The task is set for W (bcc). At which biaxial strain in the plane normal to [001] does its volume per atom come to 15.97 Å³, within 0.02 Å³? Calculations with r2SCAN in the unnamed code are used to answer this. Only the settings -4.64, -3.42, -3.08, 0, +0.25, +0.94, +4.37 and +4.55 % are available for runs.

First, -3.42 % is tried. It gives 15.27 Å³.

The present value is too low. The side to search is set by a known relation: stretching a crystal usually gives it more volume. Accordingly -3.08 % is used. It yields 15.33 Å³.

A straight line through the last two results points to about +0.55 %. The closest available setting, +0.25 %, gives 15.97 Å³.

This lies within the tolerance of the target. The search is finished after three runs.